For CdS (zinc blende), which uniaxial strain along z gives a pressure of -0.6 GPa, within 0.1 GPa? We answer this with calculations in the unnamed plane-wave code, using PBEsol. Runs are possible at -3, -2.5, -2, -1.5, -1, -0.5, +0.5, +1, +1.5, +2, +2.5 and +3 % and at no other settings.

We begin at -1.5 %, which gives 1.0 GPa. As things stand the result is too high. We know that stretching a crystal lowers the pressure in it, and this points towards +2 %. That setting gives -1.2 GPa. The last two points, joined by a straight line, reach the target at about +1.05 %. The closest available setting, +1 %, gives -0.6 GPa. The value lies inside the tolerance, so the search finishes with three runs.